The question is at what thickness of a film with (001) faces the mean nearest-neighbour distance of NiSb2 (Pnnm) reaches 2.49 Å, to within 0.01 Å. It is answered by calculations with PET-MAD-S 1.6 in UPET. The set-up allows 5.8, 7.8, 9.7 and 11.7 Å only, so any answer has to come from one of these.

First run at 5.8 Å: 2.45 Å.
As the opening run used the end-most setting and the result was too low, the search can only go one way from here. 9.7 Å gave 2.47 Å.
The last step went the right way but not far enough, so the next run is at 11.7 Å, further on. It gives 2.49 Å.
Inside the tolerance, so no further runs are needed. Three runs in all.